**Determination of the biaxial strain in the (001) plane at which Al2Ga2SiO8 (C2/m) reaches a specified strain normal to the plane**

At which biaxial strain in the (001) plane does the strain normal to the plane of Al2Ga2SiO8 (C2/m) come to −0.726 %, to within 0.090 %? Calculations with PET-MAD-S 1.6 in UPET 0.3.1 are used to answer this. Calculations are available only at the following settings: -1.6, -0.8, +0.8 and +1.6 %.

A first calculation at −0.8 % returns 0.461 %.

So far the result is too high. It is known that a crystal that is stretched in a plane usually gets thinner across it. The search therefore moves to +0.8 %, which yields −0.333 %.

The straight line defined by the last two runs meets the target at approximately +1.59 %. The next run is therefore made at +1.6 %, the nearest available setting, giving −0.772 %.

This value meets the target of −0.726 % within the tolerance, which concludes the search.